**A search among crystals that contain sulfur for a crystal with a given effective hole mass**

Which of 10 crystals that contain sulfur has an effective hole mass of 0.15 mₑ, within 0.02 mₑ? We answer this by calculating one candidate at a time with LDA in VASP.

The table below lists the minimum direct gap of each candidate, known from earlier calculations.

| candidate | minimum direct gap (eV) |
|---|---|
| Cd4HgSeS4 (I-4m2) | 0.474 |
| Mg3Cd4HgS8 (Pm) | 1.241 |
| Al2CS (P3m1) | 2.340 |
| Bi2TeSeS (R3m) | 0.654 |
| MgZn4PbS6 (R3m) | 1.160 |
| In4Se3S (P3m1) | 0.298 |
| Al2SeS (R3m) | 2.311 |
| BiPS4 (I-4) | 1.198 |
| SiGeS4 (I4_1/a) | 1.304 |
| CdZnS2 (P3m1) | 1.218 |

Earlier results for crystals that contain sulfur show that those with a larger minimum direct gap mostly have a larger effective hole mass. This guides the choice of the next candidate.

We begin with Al2SeS. Result: 0.46 mₑ. We are above the target and go to a smaller minimum direct gap: the calculation for SiGeS4, with a minimum direct gap of 1.304 eV, yields 0.91 mₑ. Against expectation, the value for SiGeS4 moved away from the target. We keep in mind that the minimum direct gap is only a rough guide and carry on. Since we are above the target, we move to a smaller minimum direct gap. In4Se3S, at 0.298 eV, gives 0.10 mₑ. Linear estimate from the last two points: a minimum direct gap of about 0.360 eV. The closest remaining candidate is Cd4HgSeS4, at 0.474 eV, and it yields 0.16 mₑ. This value matches the target of 0.15 mₑ, so the crystal is the one sought, and we stop here.